The question here is at which share of Ga replaced by In the mean nearest-neighbour distance of Ga4SbAs2P (Pm) reaches 2.536 Å, within 0.009 Å. I answer it with calculations using PBEsol in VASP 6.6.1. For reference, the settings that can be run are 0, 25, 50, 75 and 100 %. Values in between cannot be computed directly.

First run: at 25 %, the value is 2.480 Å. The value is too low, but one point does not show the direction. I try 75 % next, which gives 2.537 Å.

This meets the target of 2.536 Å within the tolerance, which ends the search. Interpolated between the runs, 2.536 Å exactly corresponds to roughly 74.1 %.